**Search over strain along [0001] under uniaxial stress for a target transverse strain in MgZnO2 (R-3m)**

This search looks for the strain along [0001] under uniaxial stress that brings the transverse strain of MgZnO2 (R-3m) to 0.455 % within 0.040 %. All runs use r2SCAN in the unnamed code. Runs are possible at -2, -1, +1 and +2 % only, so the answer has to be one of these settings.

The search begins at +1 %, with a result of -0.219 %. It is known that a crystal that is stretched in one direction usually shrinks across it. With the current value too low, this points to -1 %, and the result there is 0.231 %.

The last two runs, joined by a straight line, point to about -2.0 %. The run is made at -2 %, the nearest available setting, with a result of 0.475 %. This is within the tolerance, and the search ends after three runs.

Below, the runs are collected in the order in which they were performed.

```json
[
  {"strain (%)": 1, "transverse strain (%)": -0.219},
  {"strain (%)": -1, "transverse strain (%)": 0.231},
  {"strain (%)": -2, "transverse strain (%)": 0.475}
]
```